Calculations with LAK in VASP 6.6.1 were used to find the strain along [010] under uniaxial stress that brings the transverse strain of MgSnO2 (P2_1/m) to 0.11 % within 0.01 %. Within this data set, the setting takes the values -1, -0.5, +0.5 and +1 % only.

The search starts at -0.5 %, with a result of 0.06 %. The value obtained so far is too low, and a crystal that is stretched in one direction usually shrinks across it. The search therefore moved to -1 %, where the result is 0.11 %. With this result inside the tolerance, the search is complete. It required two runs.